We ask at which biaxial strain in the (11-20) plane the mean nearest-neighbour distance of Al4GaAs5 (R3m) reaches 2.4749 Å, within 0.0010 Å, and answer with PET-OMat-S calculations in UPET 0.3.1. Runs are available at -1, -0.5, 0, +0.5 and +1 % and at no other setting.

The search begins at -1 %, which gives 2.4659 Å. The value so far is too low. Since stretching a crystal usually moves its atoms apart, the search moves to 0 %, which gives 2.4830 Å. The linear estimate from the last two runs points to about -0.47 %, so we run at -0.5 %, the closest available setting. It yields 2.4744 Å. This falls inside the tolerance, and no further run is needed.

We collect all runs in the following table, in the order in which they are made.

<table>
<tr><th>strain (%)</th><th>mean nearest-neighbour distance (Å)</th></tr>
<tr><td>-1</td><td>2.4659</td></tr>
<tr><td>0</td><td>2.4830</td></tr>
<tr><td>-0.5</td><td>2.4744</td></tr>
</table>